We searched among 13 films with (010) faces for one with a net spin moment per atom of 0.35 μB, within 0.05 μB, calculating the net spin moment per atom with r2SCAN in VASP 6.6.1 for one candidate at a time. Structural relaxation had been carried out separately with PBE before the properties were computed. The following table gives, for each candidate, the density of states near the Fermi level known from earlier calculations.

| candidate | crystal structure | film | DOS within 0.2 eV of the Fermi level (states/eV per atom) |
|---|---|---|---|
| Cr2AsP(010) | – | 7 Å, P at the surface | 0.4 |
| CoAuSe4(010) | P2_1/c | 12.0 Å | 0.4 |
| MoGeO4(010) | Cmmm | 6.7 Å | 0.3 |
| CrAs(010) | – | 7 Å, As at the surface | 0.4 |
| Cr2SbAs(010) | – | 7 Å, Sb at the surface | 0.5 |
| CoNiCu(010) | Imm2 | 9.0 Å | 0.8 |
| ZrVW2Si4(010) | – | 10 Å, V at the surface | 0.5 |
| La2Ni2SiC3(010) | – | 9 Å, Si at the surface | 0.4 |
| ZrTiCrN3(010) | Imm2 | 8.8 Å | 0.3 |
| CoNi3Pd2(010) | Amm2 | 7.5 Å | 1.1 |
| TiVO4(010) | Cmmm | 9.9 Å | 0.3 |
| CoNiCuSn(010) | P2_1/m | 4.3 Å | 0.7 |
| Na2CuO2(010) | Immm | 6.8 Å | 0.1 |

Among films with (010) faces, earlier results indicate that a higher density of states near the Fermi level is mostly accompanied by a larger net spin moment per atom. This relation was used to select the next candidate.

1. The initial calculation, for CoNiCu(010), gives 0.87 μB.
2. As the value lies above the target, the search continued with ZrVW2Si4(010), which has a lower density of states near the Fermi level of 0.5 states/eV per atom and gives 0.53 μB.
3. This is above the target, so we turned to a crystal with a lower density of states near the Fermi level, namely Cr2AsP(010) (0.4 states/eV per atom), which gives 1.50 μB.
4. Contrary to the rule of thumb, the result for Cr2AsP(010) moved away from the target, indicating that the density of states near the Fermi level is not the sole factor, and the search continued with the remaining candidates. As the value lies above the target, the search continued with Na2CuO2(010), which has a lower density of states near the Fermi level of 0.1 states/eV per atom and gives 0.20 μB.
5. As the value lies below the target, the search continued with MoGeO4(010), which has a higher density of states near the Fermi level of 0.3 states/eV per atom and gives 0.32 μB.

Its value matches the target of 0.35 μB within the tolerance, so this is the crystal that was sought.